Finding the pressure at which Al3InP4 (Pm) reaches a set lattice parameter a

Problem: at which pressure does the lattice parameter a of Al3InP4 (Pm) reach 6.4220 Å, within 0.0020 Å? Calculations with PBEsol in GPAW 26.7.0 answer this. Only the following settings are available: 0, 0.5, 1 and 1.5 GPa.

A first calculation at 0.5 GPa yields 6.4462 Å. Next step: 1.5 GPa, chosen because the value is too high and pressure usually shortens the lattice parameters. This run gives 6.4224 Å. This is within the tolerance, so the search ends here.